Computational screening of crystals of space group I-4m2 by minimum direct gap

Which of 9 crystals of space group I-4m2 has a minimum direct gap of 1.8 eV, within 0.1 eV? We calculate minimum direct gap for one candidate at a time, at the r2SCAN level with the unnamed code.

The table below lists the known mean atomic mass of every candidate.

| candidate | mean atomic mass (u) |
|---|---|
| YSc2InN4 | 43.7 |
| YNbSiGeSe8 | 76.2 |
| Al2In3As5 | 77.3 |
| YNbSiGeS8 | 44.9 |
| Al2InAs2P | 58.3 |
| YNbSiGeO8 | 34.2 |
| ScGeSe2I | 80.5 |
| LuNbSiGeO8 | 41.4 |
| NbAlSiGeO8 | 29.0 |

The choice of candidates relies on a trend from earlier results for crystals of space group I-4m2: a higher mean atomic mass mostly goes with a smaller minimum direct gap.

The first candidate, YNbSiGeO8, gives a minimum direct gap of 3.5 eV. A higher mean atomic mass is needed, and Al2InAs2P (58.3 u) is calculated next, returning 1.7 eV. This crystal is the one sought, and the search ends after two runs.